# Al4CoRh2Ru (P4mm): biaxial strain in the (001) plane required for a target mean nearest-neighbour distance

Question: at which biaxial strain in the (001) plane does the mean nearest-neighbour distance of Al4CoRh2Ru (P4mm) reach 2.5033 Å, within 0.0010 Å? Answered by calculations with PBEsol in VASP. Settings that can be run are limited to -2.25, -1.5, -0.75 and 0 %.

First run at −0.75 %: 2.5192 Å.

Value too high at this point. Because stretching a crystal usually moves its atoms apart, the correction points toward −1.5 %. Run at −1.5 %: 2.5112 Å.

Straight-line estimate: −2.24 %. Next run at the nearest available setting, −2.25 %. Result 2.5036 Å.

The target was 2.5033 Å, and this result is within tolerance. Done.

Below is a list of each run from first to last.

| strain (%) | mean nearest-neighbour distance (Å) |
|---|---|
| −0.75 | 2.5192 |
| −1.5 | 2.5112 |
| −2.25 | 2.5036 |